Candidates with a given density from crystals that contain iodine

Using SCAN in VASP, the density is calculated candidate by candidate until one of the 11 crystals that contain iodine comes within 0.04 g/cm³ of 4.43 g/cm³.

Known values of mean atomic mass for all candidates are listed here.

```
candidate    structure  mean atomic mass (u)
CaHI          P6_3/mmc                    56
Pb2SbI            P3m1                   166
RbPbI2Br        P4/mmm                   125
CsSnI2Br        P4/mmm                   117
LiI        zinc blende                    67
CsGeI2Br        P4/mmm                   108
CsI          CsCl type                   130
NaI          rock salt                    75
CsPbI2Br        P4/mmm                   135
KAgI2            P-3m1                   100
BaCaIN            Pmm2                    80
```

Within crystals that contain iodine, earlier results point to a higher density for those with a higher mean atomic mass, in most cases. This serves as a guide in the search. A first calculation for CsPbI2Br yields a density of 4.76 g/cm³. Too high. The search turns to RbPbI2Br, whose mean atomic mass of 125 u is lower, and finds 4.44 g/cm³. With this result, the search has found its crystal.